A search over strain along a shortest lattice vector under uniaxial stress for the wanted band gap of WTe2 (single layer)

The goal is a band gap of 1.19 eV for WTe2 (single layer), within 0.01 eV. We look for the strain along a shortest lattice vector under uniaxial stress that gives it. The runs use PBE in GPAW. Nothing between the listed points is computed. The available settings are -3, -1.5, 0, +1.5 and +3 %.

We start at 0 %. The result is 1.08 eV. The result is too low. We need a second point to see the trend. At +1.5 % we get 1.01 eV. From a straight line through the last two runs, the target sits at roughly -2.4 %. Running at -3 %, the closest option, gives 1.19 eV. That is close enough to the target. The search took three runs.